The question is which of 11 crystals that contain indium has a lattice thermal conductivity at 300 K of 32 W/(m K), within 2 W/(m K). I calculated the lattice thermal conductivity at 300 K for one candidate at a time, with PET-OMat-S in UPET 0.3.1. Each candidate's transverse speed of sound is known from earlier calculations, as follows:

| candidate | transverse speed of sound (km/s) |
|---|---|
| AlInCdO4 (R3m) | 2.7 |
| InBi (zinc blende) | 1.2 |
| GaIn2Sb3 (I-4m2) | 1.9 |
| In3AsP2 (I-4m2) | 2.4 |
| AlIn2N3 (I-4m2) | 3.4 |
| Al3GaIn2N6 (P3m1) | 4.1 |
| In6Sb5P (Pmm2) | 1.9 |
| In6SbP5 (P3m1) | 2.3 |
| Sc2InN3 (I4/mmm) | 4.6 |
| ScIn2Cu3O6 (C2/m) | 2.8 |
| AlGa2In2P5 (I-4m2) | 3.1 |

For crystals that contain indium, earlier results link the two properties. Those with a higher transverse speed of sound mostly have a higher lattice thermal conductivity at 300 K. I picked candidates on that basis. AlIn2N3 came first. Its lattice thermal conductivity at 300 K is 66 W/(m K). That is too high. So the next candidate has a lower transverse speed of sound: In6Sb5P, at 1.9 km/s. It gives 7 W/(m K). A straight line through the last two results puts the target at a transverse speed of sound of about 2.5 km/s. In3AsP2 comes nearest among those left, at 2.4 km/s. It gives 32 W/(m K). So this is the crystal that meets 32 W/(m K).